# W4Se5S3 (P3m1): determination of the biaxial strain in the (0001) plane that yields a specified strain normal to the plane

This section determines the biaxial strain in the (0001) plane required for W4Se5S3 (P3m1) to reach a strain normal to the plane of 0.50 % within 0.10 %. All runs were performed in GPAW 26.7.0 at the PBE+D3(BJ) level. Runs can be carried out at -3, -1.5, +1.5 and +3 % and at no other settings.

Starting at +3 % gave -1.04 %.
It is known that a crystal that is stretched in a plane usually gets thinner across it. Because the current value is too low, -1.5 % was chosen next, and it yielded 0.54 %.
The required value of 0.50 % is reproduced within the tolerance. No further settings were tried.